**Matching a target transverse speed of sound within a set of crystals of space group P-43m**

In this protocol the transverse speed of sound of 11 crystals of space group P-43m is calculated one crystal after the other with PET-MAD-S 1.6 in UPET 0.3.1 until one of them reaches 3.043 km/s within 0.060 km/s. The starting point is the mean nearest-neighbour distance of the candidates, taken from earlier calculations and given in the following table.

| candidate | mean nearest-neighbour distance (Å) |
|---|---|
| Mg4SnN4 | 2.0808 |
| Zr4PdPt3Ge4 | 2.6691 |
| In4PN3 | 2.2362 |
| Mg4CuAu3Sn4 | 2.7154 |
| Mg3CdTe4 | 2.8018 |
| Ga4SbP3 | 2.4174 |
| Cd4TeSe3 | 2.6896 |
| Cd4SeS3 | 2.5627 |
| Ga4Sb3As | 2.5616 |
| Ga4SbAs3 | 2.4954 |
| Zn3CdTe4 | 2.6782 |

Since earlier results for crystals of space group P-43m show a lower transverse speed of sound mostly accompanying a larger mean nearest-neighbour distance, this relation serves as a guide in the search.

We begin with Ga4Sb3As, and the calculation gives 2.414 km/s. Since the result lies below the target, we turn to a crystal with a smaller mean nearest-neighbour distance, namely Ga4SbP3 at 2.4174 Å. It gives 3.072 km/s. With this value inside the tolerance, the crystal sought has been found, and the search ends after two runs.